Calculations with PBEsol in GPAW 26.7.0 are used to answer one question: at which pressure does MoB2 (P6_3/mmc) reach a mean nearest-neighbour distance of 1.9007 Å, within 0.0010 Å? The choice is restricted. Runs are possible at 0, 4, 8 and 16 GPa, and not at values in between.

A first calculation at 0 GPa gives 1.9291 Å. Here the result is too high. Since pressure usually brings the atoms closer together, we can tell where to look rather than guess. The next run uses 8 GPa, and it yields 1.9142 Å.

A linear estimate from the last two runs puts the target at about 15.2 GPa. The closest setting we can use is 16 GPa, and it gives 1.9006 Å. That is close enough to 1.9007 Å, and we can stop here.